Selecting among films that contain tellurium a crystal with a chosen ionisation energy

In this example we ask which of 14 films that contain tellurium has an ionisation energy of 5.887 eV, within 0.060 eV. The ionisation energy is calculated for one candidate at a time, using LAK in VASP 6.6.1. The geometry of each crystal was fixed in advance by a relaxation with PBEsol.

We start from earlier calculations, which provide the band gap of each candidate. The following table summarizes them.

<table>
<tr><th>candidate</th><th>crystal structure</th><th>film</th><th>band gap (eV)</th></tr>
<tr><td>Cd2Hg3Te4Se(100)</td><td>Imm2</td><td>6.8 Å</td><td>1.3</td></tr>
<tr><td>Mg2TeS(11-20)</td><td>–</td><td>9 Å, S at the surface</td><td>3.5</td></tr>
<tr><td>ZnCdTeSe(11-20)</td><td>P3m1</td><td>6.4 Å</td><td>2.3</td></tr>
<tr><td>LiInTe2(11-20)</td><td>P3m1</td><td>9.0 Å</td><td>1.7</td></tr>
<tr><td>HgCdTe2(11-20)</td><td>R3m</td><td>6.9 Å</td><td>1.3</td></tr>
<tr><td>MgZnCd3Te5(11-20)</td><td>R3m</td><td>4.5 Å</td><td>2.5</td></tr>
<tr><td>Hg2TeSe(110)</td><td>–</td><td>9 Å, Te at the surface</td><td>0.8</td></tr>
<tr><td>Sn3Te2Se(10-10)</td><td>P-3m1</td><td>15.1 Å</td><td>0.2</td></tr>
<tr><td>Ge2Sb2Te5(100)</td><td>P-1</td><td>10.2 Å</td><td>0.2</td></tr>
<tr><td>MgZn2CdTe4(010)</td><td>Cm</td><td>6.6 Å</td><td>2.1</td></tr>
<tr><td>MgTe(10-10)</td><td>P6_3mc</td><td>11.8 Å</td><td>2.6</td></tr>
<tr><td>CdHgTeS(11-20)</td><td>P3m1</td><td>8.7 Å</td><td>1.4</td></tr>
<tr><td>PbTe(001)</td><td>rock salt</td><td>6.4 Å</td><td>1.6</td></tr>
<tr><td>Ge5Te2Se2S(11-20)</td><td>R3m</td><td>8.0 Å</td><td>0.7</td></tr>
</table>

To choose among the candidates, we can draw on earlier results for films that contain tellurium. In these, crystals with a larger band gap mostly have a higher ionisation energy. A first calculation is made for CdHgTeS(11-20). The result is 5.683 eV. The result lies below the target. We therefore turn to LiInTe2(11-20), which has a larger band gap of 1.7 eV, and obtain 5.782 eV. The last two results define a straight line, which reaches the target at a band gap of approximately 2.0 eV. The remaining candidate nearest to this is MgZn2CdTe4(010), with 2.1 eV, and it gives 5.496 eV. The value for MgZn2CdTe4(010) lies further from the target than before, so the band gap cannot be the only consideration. We nevertheless continue with the search. We are below the target, so we look for a larger band gap. The choice falls on MgTe(10-10), with 2.6 eV, which gives 5.893 eV. This crystal therefore meets the target of 5.887 eV, and the search is complete. It took four runs.